## Looking for the right volume per atom among crystals that contain indium

We are looking for a crystal with a volume per atom of 21.531 Å³, within 0.700 Å³, among 16 crystals that contain indium. The volume per atom of each candidate is calculated with LDA in GPAW 26.7.0, one by one. The table below gives the mean atomic mass, which is known for all candidates:

```
candidate    structure  mean atomic mass (u)
Al3InAsP3         Pmm2                    45
AlIn3As4         I-42m                    84
InBPN             P3m1                    43
ZnIn2S4         P6_3mc                    60
GaInP2           P-4m2                    62
InAsO4          I4_1/a                    42
LiInO2        P4_12_12                    38
AlGaIn2As4       P-42m                    78
InCdAsTe           R3m                   107
Zn2In2S5         P-3m1                    58
In2Ge2O7          C2/m                    44
Al2InSbAs2        P3m1                    73
AlIn2Sb2As       I-4m2                    96
GaInAsP           Pmm2                    73
AlGa4In3As8         Pm                    78
Sc3AlIn2N6        C2/m                    40
```

Earlier results for crystals that contain indium offer a useful guide: those with a higher mean atomic mass mostly have a larger volume per atom as well. We start with Sc3AlIn2N6, which comes out at 10.876 Å³. That is too low, so the next pick has a higher mean atomic mass: Al2InSbAs2, at 73 u. It gives 25.754 Å³. A linear estimate from the last two results points to a mean atomic mass near 64 u. Of those still untested, GaInP2 is closest at 62 u, and it comes out at 22.238 Å³. A straight line through the last two results puts the target at a mean atomic mass of about 60 u. Of the crystals left, ZnIn2S4 comes closest, at 60 u, and it gives 21.652 Å³. This is the crystal we were looking for.